At what pressure does SrZrAl2O6 (R32) have a lattice parameter a of 5.204 Å, within 0.005 Å? This is determined by calculation, using PBE in Quantum ESPRESSO. The settings that can be calculated are 0, 3, 6 and 12 GPa. Values in between cannot be run.

The first run, at 3 GPa, gives 5.274 Å.
The value so far is too high. Since pressure usually shortens the lattice parameters, the next setting is 6 GPa, on the side this indicates. It gives 5.250 Å.
On a linear estimate the target lies at roughly 11.8 GPa, so the next run was at 12 GPa. It gives 5.207 Å.
That is close enough to the target, and the search stops at this point.